I looked for the pressure at which the band gap of NaOH (P2_1/m) reaches 3.66 eV, within 0.05 eV, by calculating it with PBEsol in the unnamed plane-wave code. Only -1, 0, 0.3, 0.7, 0.9, 1.5, 2.1, 4.5, 5, 7.5, 9, 10 and 15 GPa can be used as settings.

The first run, at 4.5 GPa, gives 3.77 eV.

This is above the target, and a single run does not show which way to go, so I made a second run at 1.5 GPa. It gives 3.16 eV.

Since the results at 1.5 GPa and 4.5 GPa bracket the target, the next run was at 2.1 GPa, between the two. It yields 3.53 eV.

The search ends without a setting inside the tolerance. Settings 2.1 GPa and 4.5 GPa are neighbours and bracket the target of 3.66 eV, yet both miss it. I report 4.5 GPa as the closest, giving 3.77 eV, and a linear interpolation between 2.1 GPa and 4.5 GPa places the target at roughly 3.40 GPa.